The search looks for the pressure that brings the band gap of Se2C (P4_2/mnm) to 2.67 eV within 0.06 eV, using r2SCAN calculations in the unnamed plane-wave code. Structure relaxation was done separately, with HSE06+D3. Each run must use one of the following settings: 0, 1, 2, 3 and 4 GPa.

A first run at 1 GPa yields 2.25 eV. The value is too low. With only one run the direction is unknown, so the next run probes 3 GPa and gives 1.74 eV. From a straight line through the last two results, the target lies near -0.6 GPa. At 0 GPa, the closest available setting, the result is 2.70 eV. That is close enough to 2.67 eV, and no further runs are made.